### Finding the biaxial strain in its plane that gives NbSeI2 (single layer) the wanted minimum direct gap

The target is a minimum direct gap of 0.42 eV for NbSeI2 (single layer), within 0.04 eV, and the setting to be found is the biaxial strain in its plane. All runs use PBEsol in GPAW 26.7.0. The available settings are limited to -2.4, -1.2, 0, +1.2 and +2.4 %, and no runs are possible between or beyond them.

We start at 0 %, which gives 0.62 eV. This is too high, and one run alone does not show which way to go, so a second run is made at +2.4 %. It gives 0.73 eV.

The value moved away from the target, so the search continues on the other side, at -2.4 %. It gives 0.34 eV. Drawing a straight line through the last two results gives about -1.4 % for the target. The closest setting that can be run is -1.2 %. It gives 0.55 eV. The search ends without a setting inside the tolerance. Settings -2.4 % and -1.2 % are neighbours, and their results bracket 0.42 eV without either falling within range. Of the two, -2.4 % comes closest with 0.34 eV. Interpolating linearly between them puts the target at about -1.9 %.